Target: an in-plane stress of -23.9 GPa for WN (WC type), within 2.0 GPa, to be reached by adjusting the biaxial strain in the (0001) plane. Runs use PBEsol in GPAW. Calculations are available at -3, -1.5, +1.5 and +3 % and at no other settings.

A first calculation at +3 % yields 18.6 GPa.

Next run: +1.5 %, chosen because the value is too high and more stretching needs more tensile stress. It gives 9.6 GPa.

Drawing a straight line through the last two results puts the target near -4.1 %. Next run at -3 %, the nearest available, gives -23.4 GPa.

Close enough to -23.9 GPa, and the search stops here.